Among 11 crystals that contain tantalum, which one has a mean nearest-neighbour distance of 2.60 Å, within 0.03 Å? I find out with PBEsol calculations in the unnamed code, one crystal at a time. I list the known mean atomic mass for each candidate here.

```json
[
  {"candidate": "HfTa3C4 (Pm-3m)", "mean atomic mass (u)": 96.17},
  {"candidate": "TaIrGe (half-Heusler)", "mean atomic mass (u)": 148.60},
  {"candidate": "Ta3SiC2 (P6_3/mmc)", "mean atomic mass (u)": 99.16},
  {"candidate": "ZrTaNbSi6 (P2)", "mean atomic mass (u)": 59.29},
  {"candidate": "ZrTaSi (P4/nmm)", "mean atomic mass (u)": 100.09},
  {"candidate": "TiTaV2C4 (C2/m)", "mean atomic mass (u)": 47.34},
  {"candidate": "Sr5Ta2Nb2O15 (P-3m1)", "mean atomic mass (u)": 51.07},
  {"candidate": "TaW12Mo (P-1)", "mean atomic mass (u)": 177.36},
  {"candidate": "TiTa2NbO8 (Imm2)", "mean atomic mass (u)": 52.56},
  {"candidate": "HfTa3O8 (Pmmm)", "mean atomic mass (u)": 70.78},
  {"candidate": "Ta6VC7 (Immm)", "mean atomic mass (u)": 87.19}
]
```

Among crystals that contain tantalum, earlier results show that a higher mean atomic mass mostly comes with a larger mean nearest-neighbour distance. So I use the mean atomic mass to decide which candidate to try.

1. Starting with TiTaV2C4, I find 2.08 Å.
2. Too low. The next candidate should have a higher mean atomic mass, so I pick Ta3SiC2 (99.16 u), which gives 2.27 Å.
3. I need a higher value, so I go to a crystal with a higher mean atomic mass. For TaIrGe, with 148.60 u, I get 2.58 Å.

This is the crystal I was after, which ends the search.